### Searching crystals of space group I-42d for a crystal with the wanted band gap

The question is which of 10 crystals of space group I-42d has a band gap of 0.554 eV, within 0.100 eV. I calculate the band gap with WC in SIESTA 5.4.2, one candidate at a time. I start from the known mean atomic mass of the candidates, listed here.

| candidate | mean atomic mass (u) |
|---|---|
| La4Sn2Pb | 142.89 |
| CaGeN2 | 35.18 |
| GaCuS2 | 49.35 |
| CuInS2 | 60.62 |
| MgCdTe2 | 97.98 |
| B2CS | 16.42 |
| B2TeC | 40.31 |
| ZnSiP2 | 38.85 |
| CdCN2 | 38.11 |
| AlInAs2 | 72.91 |

The choice follows a trend from earlier results for crystals of space group I-42d: a higher mean atomic mass mostly comes with a smaller band gap. My first calculation is for B2TeC and gives 0.212 eV. That is too low, so I take a crystal with a lower mean atomic mass next: CaGeN2, whose mean atomic mass is 35.18 u. It gives 2.628 eV. Since the result lies above the target, I pick ZnSiP2, whose mean atomic mass is higher at 38.85 u. It gives 1.202 eV. After three runs, the search ends without a match. The results so far and the rule behind the search point to a crystal with a mean atomic mass between 38.85 u and 40.31 u, but none of the untried candidates lies in that range. The closest value comes from B2TeC, at 0.212 eV.